Among 15 crystals that contain cadmium, one is sought whose bulk modulus is 108.95 GPa, within 4.00 GPa. Each candidate is calculated in turn, using PET-OMat-S in UPET 0.3.1.

For each candidate, the mean nearest-neighbour distance is already known from earlier calculations. The following table gives these values.

```
candidate,structure,mean nearest-neighbour distance (Å)
Cd2Cu2N,P4/mmm,2.253
Sr2Zn5Cd5,P-6m2,2.869
ZnCd2HgSe4,Cm,2.590
MnCdTe2,P3m1,2.773
LiCdAsO4,I-4,1.840
Zn2CdHg3Te3S3,Cm,2.529
Cd3CoAgPd3,P4mm,2.781
Zn2CdSe3,P6_3mc,2.516
MgCdGePbO6,R3,2.011
ZnCdSeS,Pmm2,2.465
CdCo6Cu2Si3,Cmmm,2.386
CdCu2SiS4,Aem2,2.239
ZnCd2TeSe2,Immm,2.822
Cs5Cd2As3,I4/mmm,3.420
Cd6Te3Se2S,P3m1,2.717
```

Earlier results for crystals that contain cadmium show that those with a larger mean nearest-neighbour distance mostly have a lower bulk modulus. This guides the choice. The search begins with Zn2CdSe3, which gives 50.15 GPa. This is too low. So the next candidate should have a smaller mean nearest-neighbour distance. It is MgCdGePbO6, with a mean nearest-neighbour distance of 2.011 Å. It gives 135.90 GPa. On a straight line through the last two points, the target lies at a mean nearest-neighbour distance of about 2.170 Å. CdCu2SiS4, with 2.239 Å, is nearest among those left. Its result is 58.77 GPa. No crystal met the target. The search rule and the computed values together suggest a mean nearest-neighbour distance of 2.011 Å to 2.239 Å. Every untried candidate lies outside this range. In total, three runs were made. The closest result was 135.90 GPa, obtained for MgCdGePbO6.